The density of TaNbSi2 (R-3m) as a function of pressure

We search for the pressure that brings the density of TaNbSi2 (R-3m) to 9.074 g/cm³ within 0.050 g/cm³, using PET-MAD-S 1.6 in UPET. Runs are available at 0, 5, 10 and 20 GPa and at no other setting.

The first run, at 0 GPa, gives 8.191 g/cm³. It is known that pressure raises the density. As the present result is too low, the search continues with 10 GPa and finds 8.671 g/cm³.

The linear estimate from the last two runs points to about 18.4 GPa, so we run at 20 GPa, the closest available setting. It yields 9.097 g/cm³. With this the search reaches 9.074 g/cm³ within the tolerance and stops.

The following table records all runs of this study in the sequence in which we perform them.

```
pressure (GPa),density (g/cm³)
0,8.191
10,8.671
20,9.097
```